Setting the mean nearest-neighbour distance of Zn2TeS (P3m1) through control of pressure

At which pressure the mean nearest-neighbour distance of Zn2TeS (P3m1) reaches 2.427 Å, within 0.001 Å, is determined below by a series of PBE calculations in GPAW 26.7.0. The available runs are restricted to the settings 0, 0.5, 1 and 1.5 GPa.

Starting at 0 GPa, the calculation returns 2.440 Å. As the current value is too high and pressure usually brings the atoms closer together, the search moves to 0.5 GPa. The result there is 2.433 Å. A straight line through the last two runs reaches the target at about 0.93 GPa. The nearest available setting is 1 GPa, which gives 2.426 Å. The result agrees with the target of 2.427 Å within the tolerance, so no further run is needed.

For reference, the complete sequence of runs is tabulated below.

| pressure (GPa) | mean nearest-neighbour distance (Å) |
|---|---|
| 0 | 2.440 |
| 0.5 | 2.433 |
| 1 | 2.426 |